Among 12 crystals of 5 elements, one is sought whose bulk modulus lies within 4.0 GPa of 146.6 GPa. Candidates are calculated one after the other, using CHGNet 0.3.0 in the chgnet package.

Earlier calculations provide these values of the volume per atom:

| candidate | volume per atom (Å³) |
|---|---|
| Cs2KScV2O8 (P3m1) | 18.03 |
| LaScRuBiO6 (R3) | 13.30 |
| ZrHfNbMoO8 (P2) | 14.21 |
| SrMgMoPbO6 (I-4) | 12.98 |
| NaTiAgWO6 (R3) | 11.90 |
| Ca2Fe2BrClO4 (Cm) | 17.45 |
| Ba2Fe2Se2OF2 (I4/mmm) | 20.07 |
| Ba2Fe2Se2Cl2O (I4/mmm) | 22.94 |
| TiZnNi3SiO8 (R3m) | 10.30 |
| Li4Mn3FeAs4O16 (Pm) | 12.03 |
| TiZn2Ni2SiO8 (Imm2) | 10.42 |
| TaNbVMoO8 (Cmm2) | 12.09 |

Earlier data on crystals of 5 elements link the volume per atom to the bulk modulus. A larger volume per atom there mostly means a lower bulk modulus. This directs the search.

The first run is for ZrHfNbMoO8. Its bulk modulus is 134.1 GPa.

Below the target. The search turns to SrMgMoPbO6, whose volume per atom is 12.98 Å³, a smaller value. Its result is 108.2 GPa.

SrMgMoPbO6 did not behave as the rule of thumb expects. Its result went further from the target. So the volume per atom alone does not decide. Since the result is too low, the next candidate has a smaller volume per atom. I chose TiZn2Ni2SiO8 (10.42 Å³), which gives 146.3 GPa.

This crystal is the one sought. The search ends.